The task: find the pressure at which HfTiNb2O8 (Pm) has a lattice parameter a of 4.753 Å, within 0.002 Å. We calculate with PBEsol in VASP 6.6.1. The answer has to come from a fixed set of settings, because runs are possible only at 0, 2, 4 and 8 GPa.

At 4 GPa, our first run yields 4.765 Å. The value so far is too high. Since pressure usually shortens the lattice parameters, we move to 8 GPa, which gives 4.753 Å. This hits the target. The answer is 8 GPa, with 4.753 Å.